The goal is the share of Ga replaced by Al that brings the mean nearest-neighbour distance of Ga3Sb2As (I-4m2) to 2.5432 Å, within 0.0004 Å. We calculate with LDA in GPAW 26.7.0. A run is possible at 0, 16.7, 50, 83.3 and 100 %, and at no setting in between or beyond.

At 100 %, the first calculation yields 2.5547 Å. A value that is too high at the outermost setting leaves only one direction open. The search therefore tries 83.3 % next and obtains 2.5506 Å. The last two runs, joined by a straight line, point to about 53 %. The closest available setting, 50 %, gives 2.5449 Å. The result approaches the target but stops short, so we push on to 16.7 % and get 2.5443 Å. We keep the direction and extend the step to 0 %, which returns 2.5424 Å. Between 0 % and 16.7 % the result passes the target of 2.5432 Å, but both values stay outside the tolerance and no further setting is available. The best result is 2.5424 Å, at 0 %. A straight line through the two results reaches the target at about 7 %.